Which of 14 point defects in crystals that contain germanium has a change in volume per atom of 3.7 %, within 0.1 %? I calculate the change in volume per atom with rVV10 in the unnamed code, one candidate at a time.

From earlier calculations I already know the distance to the site's neighbours of every candidate:

<table>
<tr><th>candidate</th><th>crystal structure</th><th>defect</th><th>mean distance to neighbours (Å)</th></tr>
<tr><td>GaGe2SbTe4Se</td><td>P3m1</td><td>Sn-doped, cell of 36 atoms</td><td>3.146</td></tr>
<tr><td>AlGe2SbTe5</td><td>P3m1</td><td>Zn-doped, cell of 36 atoms</td><td>3.167</td></tr>
<tr><td>Ge2Sb4Te7Se</td><td>Cm</td><td>Sn-doped, cell of 28 atoms</td><td>3.147</td></tr>
<tr><td>GeSb2Te4</td><td>R3m</td><td>Mg-doped, cell of 28 atoms</td><td>2.856</td></tr>
<tr><td>Ge3I5Br</td><td>P3m1</td><td>16.7% In</td><td>3.158</td></tr>
<tr><td>Ge2SnPbSe4</td><td>Pm</td><td>25% Cl, +2.25% biaxial strain in the (001) plane</td><td>2.844</td></tr>
<tr><td>GeBi4Te7</td><td>P-3m1</td><td>Cl-doped, cell of 36 atoms</td><td>3.051</td></tr>
<tr><td>GeSnBi4Te8</td><td>C2/m</td><td>Sb-doped, cell of 28 atoms</td><td>3.070</td></tr>
<tr><td>Ge4Se3S</td><td>Pm</td><td>16.7% Cl</td><td>2.942</td></tr>
<tr><td>Ge2Sb2Te5</td><td>P-3m1</td><td>Ga-doped, cell of 36 atoms</td><td>3.079</td></tr>
<tr><td>GeBi2Sb2Se7</td><td>P3m1</td><td>Pb-doped, cell of 36 atoms</td><td>3.082</td></tr>
<tr><td>Ge2BiSbTe5</td><td>R3m</td><td>Hf-doped, cell of 36 atoms</td><td>2.960</td></tr>
<tr><td>GeAs2Te4</td><td>R-3m</td><td>25% Bi</td><td>3.187</td></tr>
<tr><td>Y2Ge2Te5</td><td>P-3m1</td><td>Sn-doped, cell of 36 atoms</td><td>3.169</td></tr>
</table>

Among point defects in crystals that contain germanium, earlier results show that a larger distance to the site's neighbours mostly comes with a larger change in volume per atom. So I use the distance to the site's neighbours to decide which candidate to try. Starting with Sb-doped GeSnBi4Te8, I find -0.8 %. I need a higher value, so I go to a crystal with a larger distance to the site's neighbours. For GeAs2Te4 with 25% Bi, with 3.187 Å, I get 3.8 %. It matches the target of 3.7 % within the tolerance, so this is the crystal I was looking for.